At which biaxial strain in the (11-20) plane does the mean nearest-neighbour distance of Al2GaP3 (P3m1) reach 2.3623 Å, within 0.0010 Å? Calculations with PBEsol in VASP answer this. Calculations are available only at the following settings: -1.5, -1, -0.5 and 0 %.

At -0.5 %, the first calculation gives 2.3548 Å. The value so far is too low. Since stretching a crystal usually moves its atoms apart, the next setting should lie on the side this indicates, so we try 0 %. It gives 2.3626 Å. That is close enough to 2.3623 Å, and the search stops after two runs.